The task is to find the biaxial strain in the (001) plane that brings the mean nearest-neighbour distance of TiW (P2_1/m) to 2.6778 Å, within 0.0008 Å, with PBEsol calculations in the unnamed code. Runs could be performed at 0, +0.5, +1 and +1.5 % and at no other settings.

The initial run at 0 % yields 2.6947 Å. The value from the first run, made at an extreme setting, exceeds the target. With the search thus confined to one side, +1 % follows and gives 2.6886 Å.

Continuing in the same direction, the run at +1.5 % gives 2.6777 Å. This lies within the tolerance, and the search ends after three runs. By interpolation between the runs, the setting for exactly 2.6778 Å is about +1.495 %.